At which biaxial strain in the (111) plane does SrTiO3 (cubic perovskite) have an electronic permittivity of 6.373, within 0.005? To find out, we run PBE calculations in Quantum ESPRESSO at several settings. Calculations are available only at -1, 0, +1 and +2 %, so the answer has to be chosen from among these settings.

A first calculation at +1 % yields 6.331. The value is below the target, but one run alone does not show the direction, so we try −1 % next and obtain 6.272.

Drawing a straight line through the last two results, we expect the target near +2.4 %. We therefore run at +2 %, the closest available setting, and obtain 6.376. The search is finished after three runs, since 6.376 at +2 % meets the target of 6.373.